To find the biaxial strain in the (110) plane that brings the density of RuSi (P2_13) to 8.24 g/cm³ within 0.01 g/cm³, runs with MACE-MPA-0 in MACE 0.3.16 are made at several settings. Runs could be performed at -0.75, 0, +0.75 and +1.5 % and at no other settings.

The first run, at 0 %, gives 8.15 g/cm³.

The value so far was too low. Since stretching a crystal usually lowers its density, the next run moved to -0.75 %, which gave 8.23 g/cm³.

Since this is within the tolerance of the target value, the search was complete after two runs.